Which of 10 crystals that contain indium has a minimum direct gap of 0.506 eV, within 0.050 eV? We calculate the minimum direct gap for one candidate at a time, with revTPSS in VASP. The mean atomic mass needs no new calculation. The table shows it for each candidate.

| candidate | structure | mean atomic mass (u) |
|---|---|---|
| AlIn2N3 | I-4m2 | 49.8 |
| Al3In2As3P2 | Imm2 | 59.7 |
| AlIn4Sb5 | I-4m2 | 109.5 |
| ScGaIn2N4 | Cm | 50.0 |
| InP | wurtzite | 72.9 |
| YGaIn2O6 | R3 | 48.4 |
| GaIn2P3 | P3m1 | 65.4 |
| In2AsP | P3m1 | 83.9 |
| AlIn2P3 | I-4m2 | 58.3 |
| AlIn2As3 | I-4m2 | 80.2 |

For crystals that contain indium, earlier results link the two properties: when the mean atomic mass is higher, the minimum direct gap is mostly smaller. We choose candidates with this in mind.

1. Candidate one is GaIn2P3. The calculation gives 0.631 eV.
2. We need a lower value, so we move to a higher mean atomic mass. InP has 72.9 u and gives 0.739 eV.
3. The result for InP moves away from the target. This goes against the rule of thumb. So the mean atomic mass is not all that counts. The search goes on. We need a lower value, so we move to a higher mean atomic mass. AlIn2As3 has 80.2 u and gives 0.480 eV.

This is within the tolerance of the target, and the search stops after three runs.